Target: a density of 7.136 g/cm³ (tolerance 0.100 g/cm³) among 11 crystals of space group C222. I run SevenNet-l3i5 in SevenNet on one candidate after another. The mean atomic mass is already known for every candidate:

```
candidate  mean atomic mass (u)
ZrTi3O8                      30
ZrTi3Se8                     72
ZrTi3S8                      41
Ti3Al4Ni2                    41
ZrV3Si8                      39
Ta2VSi6                      65
In8CdNi                     109
Ti2TaVSi8                    46
In8CdPd                     114
Ti2NbVGe8                    68
NiAuSn8                     121
```

My choice follows earlier results for crystals of space group C222, in which a higher mean atomic mass mostly came with a higher density.

I begin with NiAuSn8 and get 8.072 g/cm³. Above target, so I go to In8CdNi, with a lower mean atomic mass of 109 u, and get 7.180 g/cm³. This crystal meets the target of 7.136 g/cm³, and the search is over.